## Screening crystals of space group R3m for a crystal with a given mean nearest-neighbour distance

We search among 16 crystals of space group R3m for a crystal with a mean nearest-neighbour distance of 1.963 Å, within 0.040 Å. We calculate the mean nearest-neighbour distance for one candidate at a time with LDA in CP2K 2026.2. The following table gives the known mean atomic mass of each candidate.

```
candidate    mean atomic mass (u)
Al5SbAs2P2                     47
Ga4InSb5                      100
InSe                           97
MgCd4Te5                      111
Al2Ga3As3N2                    52
AlBiSb2Te6                    125
GaInSe2                        86
AlIn3Sb3P                      96
Al2Ga5Sb4P3                    70
Ga3In2N5                       51
GaBiSb2Te6                    129
Al5As2P2N                      36
ScZnGaO4                       35
GaInAs2                        84
InSb3S6                        67
GaTlAsP                        95
```

In earlier results for crystals of space group R3m, crystals with a higher mean atomic mass mostly show a larger mean nearest-neighbour distance. The search relies on this trend.

1. The first candidate is GaInSe2, whose mean nearest-neighbour distance comes out at 2.538 Å.
2. The result lies above the target, which points to ScZnGaO4 with its lower mean atomic mass of 35 u. It yields 1.948 Å.

With this result inside the tolerance, the search identifies this crystal and concludes after two runs.